Which of 12 crystals of space group P-42m reaches an effective electron mass of 0.89 mₑ, within 0.03 mₑ, is settled by calculation. With PBE in Quantum ESPRESSO, the candidates are treated one at a time. Previous calculations provide the band gap for all candidates. They are shown in the table that follows.

| candidate | band gap (eV) |
|---|---|
| ScGa6InN8 | 1.5 |
| Mg3Cd3P4 | 0.3 |
| Al5Ga2InN8 | 2.4 |
| MgZn2CdSe4 | 1.2 |
| Al2GaInP4 | 1.4 |
| ZrHf3O8 | 4.5 |
| GaInB2N4 | 1.8 |
| Y2GaInN4 | 0.5 |
| Al2GaBAs4 | 0.5 |
| NaLiTiCu2Se4 | 1.3 |
| YGa6InN8 | 1.2 |
| Zr2HfSnO8 | 3.8 |

The choice is guided by what earlier results show for crystals of space group P-42m: a larger band gap usually comes with a larger effective electron mass. The first candidate is Mg3Cd3P4, whose effective electron mass comes out as 0.06 mₑ. This is too low, so the next candidate should have a larger band gap: Al5Ga2InN8, with a band gap of 2.4 eV. It gives 0.24 mₑ. The result lies below the target. We therefore turn to a crystal with a larger band gap, namely ZrHf3O8 (4.5 eV), and obtain 0.97 mₑ. A linear estimate from the last two results places the target near a band gap of 4.3 eV. The closest candidate left is Zr2HfSnO8, with 3.8 eV. It yields 0.88 mₑ. This is the crystal we sought: Zr2HfSnO8, with 0.88 mₑ, found after four runs.